# A crystal with a set ionisation energy, chosen from sheets that contain antimony

One candidate at a time, PBE+D3 calculations in Quantum ESPRESSO 7.5 give the ionisation energy of 8 sheets that contain antimony, with the aim of reaching 5.08 eV within 0.04 eV. All structures used here had first been relaxed with PBE+D3(BJ). The following table lists the band gap of each candidate, taken from earlier calculations.

| candidate | form | band gap (eV) |
|---|---|---|
| Bi3SbTe6 | single layer | 0.9 |
| SbBr3 | 2 layers | 2.4 |
| Sb2S3 | 2 layers | 0.5 |
| Sb2TeSe2 | 2 layers | 0.4 |
| BiSbI6 | 2 layers | 2.2 |
| BiSbTe3 | single layer | 0.8 |
| BiSbTe2Se | 2 layers | 0.4 |
| BiSbTeSe2 | 3 layers | 0.5 |

The search is guided by earlier results for sheets that contain antimony, in which those with a larger band gap mostly also have a higher ionisation energy. The first result is that of Sb2S3: 5.61 eV. The result lies above the target. The next candidate therefore has a smaller band gap: Sb2TeSe2, at 0.4 eV, which gives 5.07 eV. The search ends here, as this crystal is the one that was looked for.